# Finding the biaxial strain in the (001) plane that gives Zn2SiO4 (I-42d) a target band gap

Target: a band gap of 2.755 eV ± 0.006 eV for Zn2SiO4 (I-42d). The setting varied is biaxial strain in the (001) plane, and each run is a PBE calculation in Quantum ESPRESSO 7.5. The available settings are limited to -3, -2, -1 and 0 %.

A first calculation at 0 % returns 2.669 eV. An undershoot at the very first run, which used the outermost setting, leaves a single direction open. Moving one step in that direction, to -1 %, gives 2.715 eV. On a straight-line estimate the target falls at about -1.9 %, so the next run is at the nearest setting, -2 %. It gives 2.756 eV. The result at -2 %, 2.756 eV, is within tolerance. In total, three runs were needed.